Adjustment of strain along [0001] under uniaxial stress to meet a band gap specification for HfSiC2 (R3m)

Question: at which strain along [0001] under uniaxial stress does the band gap of HfSiC2 (R3m) reach 1.265 eV, within 0.007 eV? Calculations with optB88-vdW in CP2K 2026.2 are used to answer it. Runs are available only at -2, -1, 0, +1 and +2 %.

Run 1 was made at 0 % and gave 1.310 eV. That is too high, and one run does not show which way to go. A second run at −1 % gives 1.343 eV. The next setting comes from a straight line through the last two runs, which hits the target at roughly +1.4 %. Nearest available is +1 %, with 1.280 eV. Right direction, but short of the target. Going on to +2 % gives 1.244 eV. Result of the search: no setting found. The target, 1.265 eV, falls between the values for the neighbouring settings +1 % and +2 %, and neither is close enough. +1 % is nearer, at 1.280 eV. Interpolating linearly, the target would be reached at about +1.4 %.